Using PBEsol in GPAW 26.7.0, we search for the shear strain between [1-100] and [0001] at which the Fermi velocity of FePd (NiAs type) comes to 3.582 ×10⁵ m/s, allowing a deviation of 0.004 ×10⁵ m/s. The setting must come from the list 0, +1.8, +3.6 and +5.4 %, as these are the only values at which a run is possible.

At 0 %, the starting point, the calculation yields 3.662 ×10⁵ m/s. An extreme setting starts the search, and its result exceeds the target. This leaves candidates on one side only. Among them, +1.8 % comes next and gives 3.645 ×10⁵ m/s.

The last step goes the right way but not far enough, so we move on to +5.4 %. It gives 3.579 ×10⁵ m/s. With this value inside the tolerance, the search stops. It takes three runs in all.